Calculations with UPET 0.3.1 at the PET-OMat-S level were used to find the biaxial strain in the (111) plane for which the density of TaCo2 (cubic Laves) lies within 0.02 g/cm³ of 13.19 g/cm³. I could run the calculations only at the following settings: -1, -0.5, 0, +0.5 and +1 %.

The starting point was 0 %, where the value came out as 13.10 g/cm³. It is known that stretching a crystal usually lowers its density. Because the current value was too low, this pointed to -0.5 % as the next setting, and the run there gave 13.18 g/cm³. With this value inside the tolerance, I ended the search, having made two runs.